The goal is to find, among 12 films with (001) faces, one with a net spin moment per atom of 0.83 μB ± 0.06 μB. Each candidate is calculated with r2SCAN in the unnamed plane-wave code. Structure relaxation was done earlier, with PBEsol. The table lists the density of states near the Fermi level of each candidate, taken from earlier calculations.

| candidate | crystal structure | film | DOS within 0.2 eV of the Fermi level (states/eV per atom) |
|---|---|---|---|
| Mn2Fe3(001) | Fmmm | 9.9 Å | 1.013 |
| HfVSe4(001) | P2_1/c | 11.9 Å | 0.384 |
| NiPd(001) | C2/m | 17.3 Å | 0.969 |
| NbMnSi2(001) | P2_1 | 14.3 Å | 0.507 |
| MnSe2(001) | Pa-3 | 8.7 Å | 0.486 |
| Fe(001) | – | 14 Å, Fe at the surface | 0.781 |
| AlCo2Cu(001) | – | 8 Å, Al at the surface | 0.584 |
| CoNiRh2(001) | – | 8 Å, Ni at the surface | 1.099 |
| Co4Ru(001) | C2/m | 5.3 Å | 1.003 |
| VInO3(001) | Pnma | 10.4 Å | 0.282 |
| CrCoSi2(001) | P2_1 | 9.0 Å | 0.448 |
| Ni4Pt3Ru2(001) | – | 12 Å, Ru at the surface | 1.106 |

Earlier results for films with (001) faces show that those with a higher density of states near the Fermi level mostly have a larger net spin moment per atom. This guides the choice of the next candidate.

Starting with Co4Ru(001), we obtain a net spin moment per atom of 1.67 μB. The result is above the target. We move to a lower density of states near the Fermi level and try AlCo2Cu(001) (0.584 states/eV per atom), which gives 0.82 μB. This crystal meets the target of 0.83 μB within tolerance, so the search stops.